Density among crystals of space group R-3c

Task: among 13 crystals of space group R-3c, find one with a density of 6.296 g/cm³, within 0.100 g/cm³. Each candidate is calculated in turn with PBEsol in VASP.

The candidates and their known mean atomic mass are listed here.

```
candidate  mean atomic mass (u)
ScBS3                        30
ScBO3                        21
In5Cl9                       64
LiBiSe3                      91
ScBSe3                       59
Sr3LiRuO6                    42
La2O3                        65
CdSeO3                       48
CaSiO3                       23
SO3                          20
CdCO3                        34
ZrHgS3                       78
Sr3CoIrO6                    55
```

Among crystals of space group R-3c, earlier results link mean atomic mass and density. A higher mean atomic mass mostly means a higher density. We pick candidates on that basis.

1. The first candidate is ScBSe3. Its density comes out as 4.454 g/cm³.
2. Too low. Next is ZrHgS3, whose mean atomic mass is higher (78 u). The result is 5.816 g/cm³.
3. A linear estimate from the last two results gives a mean atomic mass of about 85 u. The closest remaining candidate is LiBiSe3 (91 u). Its result is 6.249 g/cm³.

So this is the crystal we wanted. It meets 6.296 g/cm³.